The aim is to find, among 11 crystals that contain chlorine, a crystal whose band gap is 1.828 eV within 0.100 eV. Each candidate is calculated in turn with HSE06@PBE in GPAW. The geometries used here come from an earlier relaxation with r2SCAN. The mean atomic mass of each candidate is already known and is listed below.

| candidate | structure | mean atomic mass (u) |
|---|---|---|
| Cd2AgCCl | P4mm | 76 |
| Cs2PtCl6 | Fm-3m | 75 |
| CsRb3Li2In2Cl12 | R3m | 53 |
| PbClF | P4/nmm | 87 |
| K2SnCl6 | Fm-3m | 46 |
| Au5Cl4F | I4/mmm | 115 |
| RbS3Cl | R3m | 43 |
| KAuCl4 | P2_1/c | 63 |
| Cs2Cd2Br3Cl3 | Pmm2 | 84 |
| CsLiSn4Cl10 | I422 | 61 |
| K3SiCl7 | P4/mbm | 36 |

Earlier results are available for crystals that contain chlorine. They show that the band gap mostly falls as the mean atomic mass rises, so a higher mean atomic mass points to a smaller band gap. This guides the selection.

For Cs2Cd2Br3Cl3, the first candidate, the band gap is 2.169 eV.

Too high a result calls for a higher mean atomic mass. The candidate PbClF, at 87 u, gives 4.476 eV.

Against expectation, the result for PbClF is further from the target. The mean atomic mass gives only a rough guide. Since the value is too high, Au5Cl4F is taken next for its higher mean atomic mass of 115 u. The result is 1.874 eV.

At 1.874 eV, Au5Cl4F meets the target of 1.828 eV, after three runs.